# Locating the thickness of a film with (010) faces that yields a desired density of states near the Fermi level for VWSi2Ge2 (Cmmm)

At which thickness of a film with (010) faces does the density of states near the Fermi level of VWSi2Ge2 (Cmmm) reach 1.22 states/eV per atom, within 0.04 states/eV per atom? We answer this with PBE calculations in VASP. The accessible settings are restricted to 4, 8, 12 and 16.1 Å.

We start at 8 Å and obtain 0.59 states/eV per atom.

The value is too low. To learn which way to move, a second run at 16.1 Å is made, giving 0.49 states/eV per atom.

The last step went the wrong way, so 4 Å, on the other side, is next. It gives 1.25 states/eV per atom.

The result is close enough to the target of 1.22 states/eV per atom, so no further runs are needed.